We want the strain along [1-100] under uniaxial stress at which the volume per atom of Zn3Cd3Te4Se2 (P3m1) comes to 30.99 Å³, give or take 0.02 Å³, and we are finding it with PBE in VASP. The available settings are 0, +1, +2 and +3 %, and nothing in between can be run.

The first run, at 0 %, gives 30.70 Å³. Our current value is too low, and stretching a crystal usually gives it more volume. That tells us which side to search, so the next setting was +1 %, giving 30.82 Å³. A straight line through the last two runs reaches the target at about +2.4 %. The nearest setting we can use is +2 %, which gives 30.95 Å³. The value moved toward the target but fell short, so the next run is further along, at +3 %, giving 31.07 Å³. This search finds no suitable setting. The results for +2 % and +3 %, which are neighbours, enclose 30.99 Å³ without either falling inside the tolerance. +2 % gets closest, with 30.95 Å³, and a linear interpolation suggests about +2.3 % would be needed.